**Strain along [100] under uniaxial stress required for a given minimum direct gap in Zn2GeSnN4 (Pc)**

The aim is the strain along [100] under uniaxial stress giving Zn2GeSnN4 (Pc) a minimum direct gap of 0.97 eV, within 0.01 eV, found by LDA calculations in SIESTA 5.4.2. The crystal structures were relaxed beforehand with PBEsol. Results are available solely for -2, -1, 0, +1 and +2 %.

At 0 % the result is 1.04 eV. To learn which way lowers the value, which is too high, a second run at +2 % follows, with 0.90 eV. A straight line through the last two runs reaches the target at about +1.0 %, and the nearest available setting, +1 %, gives 0.97 eV. This meets the target within the tolerance and concludes the search.